Searching crystals that contain germanium for a target elastic constant C11

In this example we had 9 crystals that contain germanium and wanted to find one with an elastic constant C11 of 71.5 GPa, within 9.0 GPa. We calculated the elastic constant C11 with WC in SIESTA 5.4.2, one candidate at a time.

For each candidate, the formation energy was available from earlier calculations, and we gathered these values into the table below.

| candidate | structure | formation energy (eV/atom) |
|---|---|---|
| Zn2Ge | antifluorite | 0.174 |
| GeSn | P3m1 | 0.075 |
| GeTe | R3m | -0.122 |
| GeSn | P-3m1 | 0.119 |
| NaGe2 | CdI2 type | -0.055 |
| MgGeN2 | R-3m | -0.626 |
| MgGeN2 | R3m | -0.573 |
| GePb2C | R3m | 1.045 |
| HfGeO4 | I-4m2 | -2.543 |

Among crystals that contain germanium, a higher formation energy had mostly gone together with a lower elastic constant C11 in earlier results. This pattern helped us decide which candidate to try.

The first candidate was Zn2Ge, and its elastic constant C11 came out as 85.0 GPa.

The last value was too high, so we looked for a higher formation energy. With 1.045 eV/atom, GePb2C fit, and it gave 79.7 GPa.

Its result fell within the tolerance of the target, and we ended the search after two runs.